For SiC (R3m), the biaxial strain in the (0001) plane is varied until the strain normal to the plane comes to −0.19 % within 0.04 %. Runs use LAMMPS 22 Jul 2025 with Tersoff. The available settings are -1.6, -0.8, +0.8 and +1.6 %. Runs at other settings are not possible.

Starting at −1.6 %, the result is 0.41 %. With the value too high, the search moves toward +0.8 % because a crystal that is stretched in a plane usually gets thinner across it. That run gives −0.18 %. With this result inside the tolerance, the search for −0.19 % is complete.